For Ta6In5 (P6_3/mmc), the aim is to locate the share of Ta replaced by Hf at which the mean nearest-neighbour distance equals 3.010 Å within 0.008 Å. The runs below were done with PBE in the unnamed code. For this question the available runs cover 0, 25, 66.7, 75 and 100 % only.

A first calculation at 0 % returns 2.855 Å. The opening run sat at the end of the available range and fell short of the target. Only one direction is left to try, so 25 % follows, with a result of 2.889 Å. Still short of the target after a step in the right direction, the next run goes on to 66.7 % and gives 2.937 Å. The direction is right but the distance too short. At 75 %, further along, the value comes out at 2.957 Å. A straight line through the last two runs reaches the target at about 97.0 %. The nearest available setting is 100 %, which gives 3.011 Å. With this the result falls inside the tolerance, so no further runs are needed.